## The formation energy of crystals that contain molybdenum: a search for a target value

We have 11 crystals that contain molybdenum. We want one with a formation energy of -0.22 eV/atom, give or take 0.04 eV/atom. Each candidate is calculated in turn, using LDA in Quantum ESPRESSO 7.5.

The mean atomic mass needs no new calculation. Here are the known values for all candidates.

```
candidate  structure  mean atomic mass (u)
AlRu2Mo      Heusler                 81.27
Ru3Mo          P-6m2                 99.79
TaAlWMo        F-43m                121.93
WMoSi2Ge2       Amm2                 80.20
HfMoP2         P-3m1                 84.10
WMoSe4         P-6m2                 99.28
Nb3Mo          Fm-3m                 93.67
TiMo3CN3        P3m1                 48.72
NbMoN2         P-3m1                 54.22
TaMoTeS3        P3m1                 83.45
RuMo           P-3m1                 98.51
```

In earlier results for crystals that contain molybdenum, mean atomic mass and formation energy mostly rise together. So we pick candidates by their mean atomic mass.

Our first calculation is for Ru3Mo. It gives 0.04 eV/atom. Too high, so the next pick has a lower mean atomic mass. That is HfMoP2, at 84.10 u, and it comes out at -0.95 eV/atom. Draw a straight line through the last two results. It puts the target at a mean atomic mass of about 95.67 u. Of the candidates left, Nb3Mo comes nearest, at 93.67 u. It gives -0.07 eV/atom. After three runs, the search stops here. The results so far and the search rule point to a mean atomic mass between 84.10 u and 93.67 u. None of the untried candidates has a value in that range. The closest result was that of Nb3Mo, at -0.07 eV/atom.